For Zn2SiO4 (I-42d), the shear strain between [110] and [001] is adjusted until the calculated band gap lies within 0.004 eV of 2.618 eV. All runs use PBE in ABINIT. The set of permitted settings is restricted to 0, +2.25, +4.5 and +6.75 %.

Run 1: at 0 %, result 2.632 eV.

An extreme setting was used first and gave a value above the target. The search is thus confined to the settings on the opposite side, of which +2.25 % is taken next. It yields 2.618 eV. The deviation from 2.618 eV is within the tolerance. The search is complete after two runs.